The question was at which biaxial strain in its plane the mean nearest-neighbour distance of VSn2Se6 (single layer) reached 2.617 Å, within 0.001 Å. I answered it with calculations using PBE in GPAW 26.7.0. Only the settings 0, +0.75, +1.5 and +3 % were available for runs, so I could not check anything in between.

I started at 0 %, which gave 2.605 Å. With the result too low, I used the fact that stretching a crystal usually moves its atoms apart to pick the side of the next step. +1.5 % gave 2.610 Å.

A straight line through the last two runs reached the target at about +3.60 %. The nearest available setting was +3 %, which gave 2.617 Å. That matched the target of 2.617 Å within the tolerance, so I stopped.